Finding the biaxial strain in the (100) plane that gives AlGaIn2Sb4 (Pm) a chosen volume per atom

We want the volume per atom of AlGaIn2Sb4 (Pm) at 32.1 Å³, within 0.1 Å³. Calculations with PBEsol in VASP 6.6.1 tell us which biaxial strain in the (100) plane achieves this. Runs are available at -1.6, -0.8, 0, +0.8 and +1.6 % and at no other setting, so the answer must be one of these.

We begin at −0.8 %, which gives 31.4 Å³.

So far the result is too low. We know that stretching a crystal usually gives it more volume. This points us to 0 %, and the run there gives 31.6 Å³.

A straight line through the last two runs reaches the target at about +2.00 %. The nearest available setting is +1.6 %, which gives 32.1 Å³.

We are now within the tolerance, so no further run is needed. The search takes three runs in total.